Matching a required formation energy within crystals that contain gallium

Which of 11 crystals that contain gallium has a formation energy of −0.60 eV/atom, within 0.09 eV/atom? The formation energy is calculated with PBEsol in VASP 6.6.1, one candidate at a time.

Values of the volume per atom are available for all candidates from earlier calculations. They are set out in the following table.

| candidate | volume per atom (Å³) |
|---|---|
| Ga7Sb2As5 (R3m) | 24.348 |
| AlGaIn2Sb2As2 (Cm) | 28.494 |
| Ga4InSb5 (Cm) | 29.816 |
| ScGaO3 (R3) | 11.057 |
| Y2GaInO6 (P-3m1) | 13.969 |
| Ga3InSb2P6 (P-4m2) | 23.909 |
| GaPt3 (I4/mcm) | 14.741 |
| AlGaSe3 (R32) | 20.838 |
| GaIn4BN6 (P3) | 12.758 |
| Y2Al4GaInN8 (C2/m) | 10.497 |
| ScAlGa2In2N6 (Cm) | 12.952 |

The choice is guided by earlier results for crystals that contain gallium, in which the formation energy is mostly higher where the volume per atom is larger.

A first calculation is made for Ga4InSb5, giving −0.10 eV/atom.

Since the result is too high, a smaller volume per atom is required. The candidate Ga7Sb2As5 (24.348 Å³) gives −0.23 eV/atom.

Too high a value calls for a smaller volume per atom, and AlGaSe3, with 20.838 Å³, is calculated next, yielding −0.61 eV/atom.

The crystal looked for is thus identified, its result matching the target of −0.60 eV/atom.